Finding the thickness of a film with (111) faces that gives TiH2 (fluorite) a chosen density of states near the Fermi level

The question is what thickness of a film with (111) faces brings the density of states near the Fermi level of TiH2 (fluorite) to 0.655 states/eV per atom, give or take 0.005 states/eV per atom. It is settled by PBE calculations in FLEUR. The choice is restricted to 7.7, 12.8, 17.9 and 23 Å.

Starting at 12.8 Å, the value comes out at 0.711 states/eV per atom. Too high. The direction is not yet known, so a second run is made at 23 Å. It gives 0.652 states/eV per atom. The result is within the tolerance. The search is complete after two runs.